**Finding the biaxial strain in the (001) plane that gives NiSi (Pnma) the density we want**

So, for NiSi (Pnma): which biaxial strain in the (001) plane brings its density to 6.033 g/cm³, to within 0.010 g/cm³? We'll work it out with MACE-MPA-0, using MACE 0.3.16. The runs are limited to -2.4, -1.2, 0, +1.2 and +2.4 %, with nothing in between.

Starting at 0 %, we get 5.965 g/cm³. We know that stretching a crystal usually lowers its density. With the current value too low, the sensible next step is −2.4 %, and that gives 6.101 g/cm³. If you draw a straight line through the last two points, it reaches the target near −1.2 %. So we go to −1.2 %, the closest available, and get 6.034 g/cm³. That lands inside the tolerance around the target of 6.033 g/cm³, so we stop.

Here is the whole sequence of runs, first to last.

| strain (%) | density (g/cm³) |
|---|---|
| 0 | 5.965 |
| −2.4 | 6.101 |
| −1.2 | 6.034 |